The question was which of these 12 crystals that contain tungsten has a density of 13.997 g/cm³, give or take 0.300 g/cm³. I ran the candidates one by one with PBE in SIESTA 5.4.2.

The table lists the mean atomic mass of each candidate. These values were known beforehand.

| candidate | mean atomic mass (u) |
|---|---|
| SrWO4 (I4_1/a) | 56 |
| ZrWC2 (R-3m) | 75 |
| TiWN (Cmmm) | 82 |
| NbW2Mo (P2/m) | 139 |
| NaWO3 (cubic perovskite) | 51 |
| NbNiWMo (F-43m) | 108 |
| Al5RuW2 (P4/mmm) | 75 |
| TiWN2 (Imm2) | 65 |
| LaWSb3 (Pbcm) | 138 |
| WMo (Cmm2) | 140 |
| TaNb3W4 (Cmmm) | 149 |
| FeW (Cmmm) | 120 |

Among crystals that contain tungsten, a higher mean atomic mass mostly goes with a higher density. That guides the choice here.

First up was LaWSb3. The result was 8.588 g/cm³.

That is too low, so I picked a crystal with a higher mean atomic mass: TaNb3W4, at 149 u. It gave 14.521 g/cm³.

From the last two results, a linear estimate suggests a mean atomic mass of about 148 u. So I ran WMo, whose mean atomic mass of 140 u is closest. That gave 14.502 g/cm³.

The result was above the target. So I went to a lower mean atomic mass and chose NbW2Mo (139 u). That gave 14.002 g/cm³.

This one fits, so I stopped here.